### Which of the crystals of space group P3m1 reaches the wanted band gap

The question here is which of 10 crystals of space group P3m1 has a band gap of 2.2 eV, within 0.1 eV. The band gap is calculated for one candidate at a time with GLLB-SC in GPAW. These calculations start from structures relaxed in a preceding step with r2SCAN.

Already known for every candidate, the mean atomic mass is given in the following table.

| candidate | mean atomic mass (u) |
|---|---|
| Mg3CdTeS3 | 51.1 |
| ZnTe | 96.5 |
| ZnS | 48.7 |
| Al2GaP3 | 36.1 |
| MgCd3Te2Se2 | 96.8 |
| Cd3TeSe2 | 103.8 |
| Sr2IBr2Cl | 82.9 |
| MgCdSnS3 | 58.6 |
| ZnSe | 72.2 |
| MgSnTeSe | 87.4 |

Among crystals of space group P3m1, earlier results show that those with a higher mean atomic mass mostly have a smaller band gap. This guides the choice of the next candidate. Beginning with ZnTe, the workflow obtains a band gap of 2.0 eV. With the last result too low, MgSnTeSe is chosen next for its lower mean atomic mass of 87.4 u. Its calculation gives 0.8 eV. The result for MgSnTeSe moved away from the target, against the rule of thumb, which shows that mean atomic mass is not all that matters. The search continues. Since the result lies below the target, a crystal with a lower mean atomic mass is taken next: ZnSe, at 72.2 u, which gives 2.3 eV. With this value the crystal meets the requirement, and no further candidates need to be calculated.